For ZnSnP2 (I-42d), we look for the biaxial strain in the (110) plane that brings the minimum direct gap to 0.860 eV, within 0.030 eV. Each setting is calculated with PBEsol+D3, using SIESTA 5.4.2. The calculations are limited to 0, +1, +2 and +3 %, and no other settings are possible.

A first calculation at 0 % gives 1.005 eV.
First run: extreme setting, value too high. Only the settings on one side remain, so +2 % comes next. Result: 0.671 eV.
The linear estimate from the last two runs is about +0.9 %. The nearest setting that can be used is +1 %. It gives 0.842 eV.
With this, the target 0.860 eV is met within the tolerance. The search is complete.